We want to find the biaxial strain in the (001) plane at which AlP (zinc blende) has a minimum direct gap of 4.01 eV, give or take 0.01 eV. To find it, we run HSE06@PBE calculations in GPAW. For the geometry, we relied on structures that had already been relaxed with PBEsol. The available settings are limited to -1, -0.5, 0, +0.5 and +1 %.

Our first try is at 0 %, which gives 4.17 eV.

Since the value is too high and one run shows no direction, we add a run at +0.5 %. It comes out at 4.09 eV.

The last two runs, joined by a straight line, put the target at roughly +1.00 %. At +1 %, the closest setting to that, the result is 4.01 eV.

This lies within the tolerance around the target of 4.01 eV, and the search stops after three runs.